The question is which of 10 crystals of space group R3m has a density of 5.847 g/cm³, within 0.100 g/cm³. The density is calculated with PBE+D3(BJ) in VASP, one candidate at a time.

Already known for every crystal is the mean atomic mass, given in the table below.

```
candidate    mean atomic mass (u)
LiAsNF                      28.72
GaIn3Se2S2                  79.53
CdSnS3                      65.46
Mg2SbBr                     62.57
Mo2SeS3                     61.18
Ta2Se3S                    105.15
SnSb2P2I2                   96.85
ScAlTeSe2                   71.50
SnSb2Te2Se2                110.77
BiSb3Te3Se3                119.40
```

Going by earlier results for crystals of space group R3m, those with a higher mean atomic mass mostly have a higher density. This guides which one to try.

I began with ScAlTeSe2 and got a density of 4.934 g/cm³.

Too low. Moving to a higher mean atomic mass, the next candidate is GaIn3Se2S2 at 79.53 u, giving 4.989 g/cm³.

With the last result too low, SnSb2P2I2 follows (mean atomic mass 96.85 u, which is higher), and it gives 5.987 g/cm³.

After three runs, I have to report no hit. The guiding rule, together with what the runs gave, puts the mean atomic mass of the wanted crystal between 79.53 u and 96.85 u, with 5.847 g/cm³ as the aim. No candidate left untried falls there. Nearest was SnSb2P2I2, with 5.987 g/cm³.